This search looks for the biaxial strain in the (100) plane at which Zr3HfO8 (Pmm2) has a density of 7.415 g/cm³, within 0.020 g/cm³. Each run uses PBEsol in VASP. Runs are available only at -2, -1, 0, +1 and +2 %.

The first run, at 0 %, gives 7.285 g/cm³. So far the result is too low. Because stretching a crystal usually lowers its density, the search moved to -1 %. That run gave 7.375 g/cm³.

The result is closer but not yet there. A run further on, at -2 %, gives 7.465 g/cm³. The result for -2 % lies on one side of 7.415 g/cm³, and the result for -1 % lies on the other. No setting lies between -2 % and -1 %. Neither result is close enough. The nearer result belongs to -1 % and is 7.375 g/cm³. A linear estimate for the target setting is about -1.4 %.